**Screening crystals of space group P3m1 that contain oxygen for a given elastic constant C13**

Among 16 crystals of space group P3m1 that contain oxygen, one is sought whose elastic constant C13 equals 38.36 GPa within 3.00 GPa. Each candidate is calculated in turn with MACE-MPA-0 in MACE 0.3.16.

The following table summarizes the volume per atom of the candidates, as obtained in earlier calculations.

| candidate | volume per atom (Å³) |
|---|---|
| ZnCdO2 | 14.58 |
| LaLuY2O6 | 14.22 |
| Mg4SiSnO8 | 11.75 |
| LaAl3O6 | 12.10 |
| MgZn4CdO6 | 13.06 |
| Zn3HgO4 | 13.71 |
| Zn2SeO | 17.70 |
| MgZn3Cd2O6 | 13.79 |
| MgBe3O4 | 8.29 |
| HfTa3C2O2 | 11.57 |
| MgCu5O6 | 11.70 |
| Mg3MnZn2O6 | 12.52 |
| La2YScO6 | 14.48 |
| LaAgTeO | 25.94 |
| CaHgSeO | 24.38 |
| SrPbO3 | 15.56 |

The choice is guided by earlier results for crystals of space group P3m1 that contain oxygen, in which a larger volume per atom was mostly accompanied by a lower elastic constant C13. Starting with HfTa3C2O2, the search obtains an elastic constant C13 of 155.37 GPa. The result lies above the target, so the search turns to CaHgSeO, whose volume per atom of 24.38 Å³ is larger. Its calculated value is 37.14 GPa. Since this result is within the tolerance of the target value, the search among the candidates is complete.